Adjusting pressure to reach a chosen elastic constant C33 in SiO2 (rutile)

The task was to determine at which pressure SiO2 (rutile) has an elastic constant C33 of 713.16 GPa to within 4.00 GPa. I answered it with PBEsol runs in Quantum ESPRESSO. My runs are restricted to a fixed set of settings, namely 0, 4, 8 and 16 GPa.

Starting point: 16 GPa, result 802.18 GPa.

Because the first result was too high at the extreme setting, only one side of the range is left to search. I took 8 GPa next and obtained 759.38 GPa.

From a straight line through the last two runs I expected the target near -0.6 GPa. The run at 0 GPa, the nearest setting, gave 715.35 GPa.

The result lies within the tolerance of the target, so no further runs are needed.